## Screening crystals that contain beryllium for a target maximum zone-centre phonon frequency without LO shift

The question was which of these 14 crystals that contain beryllium has a maximum zone-centre phonon frequency without LO shift of 451.28 cm⁻¹, give or take 20.00 cm⁻¹. I ran the candidates one by one with PBE in VASP 6.6.1. Below is what earlier calculations give for the volume per atom of each candidate.

| candidate | structure | volume per atom (Å³) |
|---|---|---|
| BeO | zinc blende | 7.015 |
| LiBeBi | P4/nmm | 19.205 |
| BeCuP | P4/nmm | 12.172 |
| BeSe | zinc blende | 17.388 |
| BeCd2Te2Se | P3m1 | 29.380 |
| BeTe | zinc blende | 22.761 |
| ZnBeSe2 | P3m1 | 20.461 |
| BeF2 | P3_121 | 11.867 |
| YBe2N2Cl | P-6m2 | 11.877 |
| BeSiN2 | P-6m2 | 9.670 |
| Be2Sn | antifluorite | 16.366 |
| ZnBeO2 | P3m1 | 9.616 |
| BeS | zinc blende | 14.494 |
| LiBeAs | P6_3/mmc | 15.685 |

For crystals that contain beryllium, earlier results show a clear trend. A larger volume per atom usually means a lower maximum zone-centre phonon frequency without LO shift. So I picked candidates with that in mind.

First up was BeCuP. The result was 529.67 cm⁻¹. The value was too high, so the next candidate needed a larger volume per atom. BeS has 14.494 Å³. Its result was 557.12 cm⁻¹. That didn't follow the rule. The result for BeS moved away from the target, so more than volume per atom matters here. I kept going. Since the result is too high, the next candidate has a larger volume per atom. This is BeSe, at 17.388 Å³, and it gives 491.89 cm⁻¹. A straight line through the last two results puts the target at a volume per atom of about 19.190 Å³. Of those left, LiBeBi comes nearest, at 19.205 Å³. It gave 450.28 cm⁻¹. This one fits, so I stopped here.